Our goal was a band gap of 1.411 eV, within 0.005 eV, for ScSbTe2Se (single layer). The question was which biaxial strain in its plane gave this, and we found out by calculation with HSE06 in VASP. We did not relax the structures in this step. They had already been relaxed with PBEsol. We could only run calculations at -2.4, -1.2, 0, +1.2 and +2.4 %, so we limited the search to these settings.

At 0 %, the first calculation gave 1.324 eV.

The result was too low. With only one point we could not know which way to go, so a second run at -1.2 % followed. It gave 1.412 eV. That was close enough, and the search ended here.